Of 16 crystals of space group P3m1, one with a minimum direct gap of 1.153 eV, within 0.090 eV, is sought. Each candidate is calculated in turn with SCAN in VASP. Before these calculations, the structures had been relaxed with r2SCAN.

The table gives the known mean atomic mass of each candidate.

| candidate | mean atomic mass (u) |
|---|---|
| AlIn5As3P3 | 76.56 |
| Al2InSb3 | 89.01 |
| AlGa5As2P4 | 54.11 |
| ZrHfSiO6 | 43.75 |
| Cd2HgS3 | 86.93 |
| Zn3Te2Se | 88.39 |
| AlBP2 | 24.93 |
| TiSiC2 | 24.99 |
| Zn2CdSe3 | 80.01 |
| HfSi2GeO8 | 36.27 |
| AlGa2Sb2P | 73.49 |
| MgZn2O3 | 33.84 |
| Zn3Hg3Se2S4 | 90.34 |
| Zn3Cd3Se2S4 | 68.30 |
| Mg3Te2Se | 67.85 |
| ZrHfGeO6 | 48.70 |

Trend for crystals of space group P3m1 from earlier results: higher mean atomic mass, mostly smaller minimum direct gap. The candidates are chosen accordingly.

Run 1, ZrHfSiO6: 2.857 eV.

Since the last result is too high, the next candidate has a higher mean atomic mass: Zn2CdSe3, at 80.01 u, giving 1.212 eV.

This crystal is the one sought, and the search ends.